Among 11 crystals that contain hafnium, one with a maximum zone-centre phonon frequency without LO shift of 883 cm⁻¹ (tolerance 20 cm⁻¹) is sought. Each candidate is calculated in turn with MACE-MPA-0 in MACE. Each candidate's mean atomic mass is known beforehand and given below.

```
candidate      structure  mean atomic mass (u)
HfNiGe5           P4/mmm                    86
Hf2Ti2VN5           C2/m                    57
Hf2TiVO8              P2                    49
HfAl4Si2GeO14         Cm                    29
HfSi5N8             R-3m                    31
Zr2HfGe3O9         P-3m1                    48
HfMo2N3            P-3m1                    69
ZrHf2NiSi4            Pm                    77
Ba3SrHf2O8          Amm2                    70
ZrHf2VN4            Pmm2                    69
Hf2SeS3             Imm2                    89
```

Among crystals that contain hafnium, a higher mean atomic mass has mostly gone with a lower maximum zone-centre phonon frequency without LO shift in earlier results, and the choice follows this.

ZrHf2NiSi4 comes first and yields 398 cm⁻¹.

Below the target, so a lower mean atomic mass is needed: Zr2HfGe3O9, at 48 u, gives 877 cm⁻¹.

This is the crystal sought. The search took two runs.